**Searching among crystals of space group Pm for a given density of states near the Fermi level**

Among 11 crystals of space group Pm, we look for one whose density of states near the Fermi level comes to 0.213 states/eV per atom, allowing 0.010 states/eV per atom. The density of states near the Fermi level is obtained with AM05 in VASP, candidate by candidate.

Values of the mean nearest-neighbour distance, known from earlier calculations, are available for all candidates and are gathered below.

| candidate | mean nearest-neighbour distance (Å) |
|---|---|
| Ta2NbCN2 | 2.0816 |
| HfTi2WSi4 | 2.4759 |
| ZrHfTi2Si4 | 2.5155 |
| Ni3PtGe4 | 2.3656 |
| Ni3PtSi4 | 2.2981 |
| VCrB7C | 1.7888 |
| Al4Ni3Pt | 2.4279 |
| NiPtIr2Si4 | 2.3732 |
| HfTi2MoSi4 | 2.4766 |
| SiC | 1.7363 |
| Hf2NiPtSi4 | 2.4957 |

Previous results for crystals of space group Pm indicate that a larger mean nearest-neighbour distance mostly comes with a higher density of states near the Fermi level. Candidates are chosen with this in mind. The first candidate is VCrB7C, whose density of states near the Fermi level comes out at 0.114 states/eV per atom. With the last value too low, Ni3PtSi4 is taken next, as its mean nearest-neighbour distance (2.2981 Å) is larger. The calculation yields 0.263 states/eV per atom. According to a straight line through the two most recent results, the target corresponds to a mean nearest-neighbour distance of about 2.1272 Å. Of the crystals not yet calculated, Ta2NbCN2, with 2.0816 Å, lies nearest, and it gives 0.223 states/eV per atom. This crystal is the one sought, and the search ends after three runs.